## Searching among crystals of space group Pnma for a crystal with a prescribed minimum direct gap

We search 9 crystals of space group Pnma for a crystal with a minimum direct gap of 5.697 eV, accepting deviations up to 0.200 eV. Each candidate is calculated separately with G0W0@r2SCAN in VASP 6.6.1. All calculations start from crystal structures that had been relaxed beforehand with r2SCAN.

To guide the search, we use the mean atomic mass, which is known for each candidate and is shown below.

| candidate | mean atomic mass (u) |
|---|---|
| CuSbS2 | 62.4 |
| TlPbI3 | 158.5 |
| GaPbBO4 | 50.2 |
| TlPbBr3 | 130.3 |
| BaGaBO4 | 40.3 |
| HfO2 | 70.2 |
| SrGaBO4 | 33.2 |
| BaSi2 | 64.5 |
| TlPbCl3 | 103.6 |

In earlier results for crystals of space group Pnma, those with a higher mean atomic mass have mostly shown a smaller minimum direct gap, and the selection of candidates relies on this. We begin with CuSbS2, and the calculation gives 1.164 eV. Because the last result is too low, we move to SrGaBO4, whose mean atomic mass of 33.2 u is lower. The calculation yields 5.921 eV. By a straight line through the last two results, the target lies near a mean atomic mass of 34.6 u. BaGaBO4 comes closest among the rest (40.3 u) and gives 5.753 eV. This crystal thus meets the target within the tolerance, which concludes the search after three runs.